From a set of 10 films with (0001) faces that contain oxygen, a crystal with an electron affinity of 7.610 eV, allowing a deviation of 0.200 eV, is to be found. Each candidate is calculated individually in VASP 6.6.1 at the r2SCAN level. The following table lists the band gap of every candidate, as known from earlier calculations.

```
candidate     crystal structure    film  band gap (eV)
TiZnO3(0001)                R-3  13.8 Å          3.553
LaOF(0001)                 R-3m  13.4 Å          4.508
Pr2O3(0001)               P-3m1   5.9 Å          0.501
SnO2(0001)               P3_221   8.4 Å          2.351
Y2O3(0001)                P-3m1  17.4 Å          4.827
MgSiO3(0001)                R-3  13.7 Å          4.575
MgCuO3(0001)                R-3   9.1 Å          0.468
MgTiO3(0001)                R-3   9.2 Å          4.127
ScInO3(0001)                R-3  14.3 Å          3.453
LuInO3(0001)                R-3   9.8 Å          2.590
```

The choice of candidates is guided by earlier results for films with (0001) faces that contain oxygen, in which a larger band gap mostly goes with a smaller electron affinity. For Y2O3(0001), the first candidate, the calculated electron affinity is 1.746 eV. A smaller band gap is sought in the next candidate because the last result lies below the target. This leads to MgCuO3(0001), with 0.468 eV, which gives 7.516 eV. For MgCuO3(0001), the calculated value of 7.516 eV is sufficiently close to the target, so no further candidates are needed.